# The pressure at which Mo (bcc) attains a chosen density

We next determine the pressure that gives Mo (bcc) a density of 10.541 g/cm³, within 0.030 g/cm³, through a series of PBE+rVV10L calculations in VASP. Runs are available at 0, 5, 10 and 20 GPa and at no other settings.

At 0 GPa, the starting point, the result is 10.173 g/cm³. The value so far is too low. Since pressure raises the density, the next run moved to 10 GPa, which gave 10.531 g/cm³. The result falls within the tolerance, so this setting is the one we keep.